# Searching over the biaxial strain in the (10-10) plane for a wanted density of Ni (hcp)

At which biaxial strain in the (10-10) plane does the density of Ni (hcp) reach 9.02 g/cm³, within 0.02 g/cm³? We answer this with calculations using MEAM in LAMMPS. The runs are limited to -3, -2, -1 and 0 %.

At 0 %, the first run gives 8.91 g/cm³. Our value is too low. It is known that stretching a crystal usually lowers its density. This points to -1 % as the next setting. With -1 %, the value is 9.03 g/cm³. The value lies within the tolerance. We stop after two runs. An interpolation between the runs puts exactly 9.02 g/cm³ at about -0.92 %.